## Matching a required mean nearest-neighbour distance within crystals that contain indium

Among 14 crystals that contain indium, one with a mean nearest-neighbour distance of 2.9618 Å (tolerance 0.0400 Å) is sought. The mean nearest-neighbour distance is calculated candidate by candidate using PBE in VASP. For each candidate, the mean atomic mass is known in advance:

```
candidate	structure	mean atomic mass (u)
TaIn	CsCl type	147.9
AlIn6Sb7	Cm	112.0
In2AsO5	P-1	48.1
In2S3	Ia-3	65.2
Al2InAs3	Cmc2_1	65.6
AlGaIn2P4	Cm	56.3
In8SbAs6P	Cm	95.1
In4SbAs3	Cmmm	100.7
In2CdSe4	Ama2	94.0
InNi3AgBi	P-6m2	101.3
Zn3In2Ni3	Pmm2	75.2
Sr2InSbN4	C2/m	58.5
Zn3AlGa2In3O12	Cm	42.8
InSe	I4/mcm	96.9
```

The choice is guided by earlier results for crystals that contain indium: in these, the mean nearest-neighbour distance is mostly larger where the mean atomic mass is higher.

The first candidate is InSe, with a mean nearest-neighbour distance of 2.8465 Å.

Too low, so AlIn6Sb7 is chosen next for its higher mean atomic mass of 112.0 u. Its result is 2.8215 Å.

For AlIn6Sb7 the result moves away from the target, which shows that the mean atomic mass does not decide everything. As the result is too low, the search moves to a higher mean atomic mass, choosing TaIn (147.9 u). This gives 2.9468 Å.

That matches the target of 2.9618 Å, and the search stops after three runs.